### Finding a crystal with a given volume per atom among crystals that contain barium

This search looks among 13 crystals that contain barium for a volume per atom of 12.827 Å³ within 0.200 Å³. Candidates are taken one by one, and each is calculated with LAK in VASP.

For all candidates, the mean atomic mass is known in advance:

```
candidate                  mean atomic mass (u)
BaSb2O6 (P-31m)                           52.98
Ba3InO (Pm-3m)                           108.56
Ba2YNbO6 (Fm-3m)                          55.25
Ba2WTeO8 (I-4)                            59.51
BaSnB2O6 (R-3)                            37.37
BaSrZrSnO6 (F-43m)                        53.09
BaSnO3 (cubic perovskite)                 60.81
BaTiSnPbO6 (Pm)                           60.71
BaSrTi2O6 (Fm-3m)                         41.67
BaTiAl2O6 (P4/mmm)                        33.52
BaSrZrPbO6 (F-43m)                        61.94
Ba2LaTaO6 (P4/mmm)                        69.05
BaMgC2O6 (R-3m)                           28.17
```

For crystals that contain barium, earlier results suggest that the volume per atom is mostly larger where the mean atomic mass is higher. We use this as a guide.

BaTiAl2O6 is the first candidate. Its result is 10.485 Å³.

The result lies below the target, so we pick BaSrTi2O6, whose mean atomic mass of 41.67 u is higher. Its result is 12.764 Å³.

The result is within the tolerance, so this is the crystal we were looking for.